This search asks which of 13 crystals of four elements has an extinction coefficient at 193 nm of 1.826 to within 0.060. Candidates are calculated one by one with HSE06, using VASP. For each candidate the band gap is already known from earlier calculations:

```
candidate   structure  band gap (eV)
Ti2SnPbO6        I4mm            2.4
MgSn2SeS2      I4/mmm            0.8
Zn4SiGeO8         I-4            4.3
MgGe2SeS2      I4/mmm            0.9
Ba2BiSbO6         R-3            2.9
Mg3ZnSe2S2       Cmm2            3.5
MgPb2SeS2      I4/mmm            1.6
ZrGe2SnO6      P4/mmm            2.5
AlGa2Ag3S6       P31c            2.1
Sr2TaAlO6       Fm-3m            5.2
Mg2GaAgS4       I-42m            3.3
Mg3BeGe4P8         C2            1.8
ScAg2BiS4        P2/m            1.6
```

In earlier results for crystals of four elements, a larger band gap usually came with a lower extinction coefficient at 193 nm. The search makes use of this.

First we calculate Mg2GaAgS4 and obtain 0.931. This is too low, so we go to a crystal with a smaller band gap: MgPb2SeS2, whose band gap is 1.6 eV. It gives 1.845. This is the crystal we were after, which ends the search after two runs.